Which crystal should we pick? The candidates are 10 crystals that contain selenium. The goal is an elastic constant C33 of 51.02 GPa, within 2.00 GPa. We compute the elastic constant C33 of each candidate separately, with PBE+D4 in CP2K. From earlier calculations, we have the following values of formation energy.

```
candidate         formation energy (eV/atom)
Al2SeS (P-6m2)                        -0.815
MgZnSe2 (R3m)                         -0.920
BiSbSe3 (R3m)                         -0.309
CdSe (wurtzite)                       -0.552
In2SeS (P-6m2)                        -0.563
InSbSe3 (R3m)                         -0.393
Al4TeSe2S (P3m1)                      -0.616
La2Se2S (P-6m2)                       -1.793
Li2CdSiSe4 (I-4)                      -0.790
GaInSe2 (P-6m2)                       -0.505
```

Among crystals that contain selenium, a higher formation energy mostly goes with a lower elastic constant C33. This guides our choice.

The first candidate is Al4TeSe2S. Its elastic constant C33 comes out at 41.34 GPa.

With the result below the target, the search moved to Li2CdSiSe4, whose formation energy is lower at -0.790 eV/atom, and obtained 51.22 GPa.

That is our crystal. In total we made two runs.